**The effective hole mass of crystals that contain gallium: selecting a candidate with a desired value**

Which of 10 crystals that contain gallium has an effective hole mass of 2.66 mₑ, to within 0.06 mₑ? To answer this, the effective hole mass is calculated with LDA in FLEUR MaX-R8.1 for one candidate at a time. These calculations start from structures that had already been relaxed with PBEsol.

For each candidate, the minimum direct gap has been determined in earlier calculations. These values are collected below.

| candidate | structure | minimum direct gap (eV) |
|---|---|---|
| AlGaIn2O6 | R3 | 2.19 |
| Al2GaInN4 | P-42m | 1.94 |
| Al2GaN3 | I4/mmm | 3.35 |
| Ga2InN3 | I-4m2 | 0.70 |
| ScAl2GaN4 | Cm | 3.29 |
| ScAl2GaN4 | P-42m | 3.39 |
| Sc2AlGaN4 | R3m | 1.35 |
| Al2GaN3 | I-4m2 | 3.23 |
| GaP | zinc blende | 1.67 |
| Y2ScGaN4 | R3m | 1.28 |

Earlier results for crystals that contain gallium show that those with a larger minimum direct gap mostly have a larger effective hole mass, and this guides the choice of candidates.

The search begins with Ga2InN3, whose effective hole mass is calculated to be 0.22 mₑ. Being too low, this value points to a crystal with a larger minimum direct gap. ScAl2GaN4 (P-42m), with 3.39 eV, is calculated next and gives 2.68 mₑ. Accordingly, this is the crystal that was looked for, and no further candidates need be examined.